### Tuning the maximum atomic spin moment of NbCrSe4 (single layer) by biaxial strain in its plane

Using PBEsol in FLEUR, we search for the biaxial strain in its plane at which NbCrSe4 (single layer) has a maximum atomic spin moment of 2.324 μB, to within 0.009 μB. Calculations are available only at -1.2, 0, +1.2 and +2.4 %.

A first run at 0 % returns 2.274 μB. Since the result falls short of the target and the direction of change is not yet known, a second run follows at +1.2 %, yielding 2.325 μB. With 2.325 μB at +1.2 %, the target is met after two runs.